Finding the strain along [0001] under uniaxial stress that sets the volume per atom of HfB2 (P6/mmm)

Which strain along [0001] under uniaxial stress gives HfB2 (P6/mmm) a volume per atom of 9.684 Å³, within 0.007 Å³? Runs with PBEsol in the unnamed plane-wave code are used to find it. Runs are available only at -2.4, -1.6, -0.8 and 0 %.

Starting at 0 %, the calculation gives 9.732 Å³. So far the result is too high. Because stretching a crystal usually gives it more volume, the search moved to -1.6 %. That run gave 9.638 Å³. The last two runs, joined by a straight line, point to about -0.82 %. The next run is at -0.8 %, the nearest setting. It gives 9.685 Å³. This value lies close enough to the target of 9.684 Å³. The search is complete.

The runs are summarized in the table below. They appear in the order in which they were carried out.

| strain (%) | volume per atom (Å³) |
|---|---|
| 0 | 9.732 |
| -1.6 | 9.638 |
| -0.8 | 9.685 |